The aim of this search is to identify, among 14 crystals that contain zirconium, one whose longitudinal speed of sound equals 3.6 km/s to within 0.1 km/s. Each candidate was calculated individually with SevenNet 0.13.0 at the SevenNet-l3i5 level. Each candidate's volume per atom is already known from earlier calculations, and the values are tabulated as follows.

| candidate | structure | volume per atom (Å³) |
|---|---|---|
| ZrCrN2 | P4/mmm | 10.9 |
| ZrHf3Si8 | Amm2 | 16.5 |
| Zr4TiO10 | R-3m | 11.0 |
| Zr2TeN | Pmm2 | 18.7 |
| BaSrZr2O6 | P4/mmm | 15.1 |
| ZrHf | WC type | 23.0 |
| ZrTiW2Si4 | Pmm2 | 15.9 |
| ZrGeO4 | Pc | 11.0 |
| ZrAl3 | Cu3Au type | 17.3 |
| Zr2HfCN2 | Immm | 12.4 |
| La3ZrO | Pm-3m | 26.3 |
| ZrAg2PbTe4 | Cmm2 | 36.3 |
| Zr5Se4 | I4/m | 22.8 |
| Zr2HfN3 | C2/m | 12.1 |

For crystals that contain zirconium, earlier calculations indicate that the longitudinal speed of sound is mostly lower where the volume per atom is larger. This relation informed the order in which candidates were examined. We began with ZrHf3Si8, obtaining a longitudinal speed of sound of 5.6 km/s. Being above the target, this result points to a larger volume per atom. La3ZrO, with 26.3 Å³, was therefore calculated next and gives 3.6 km/s. The search thus ends with this crystal, whose value agrees with the target of 3.6 km/s within the tolerance.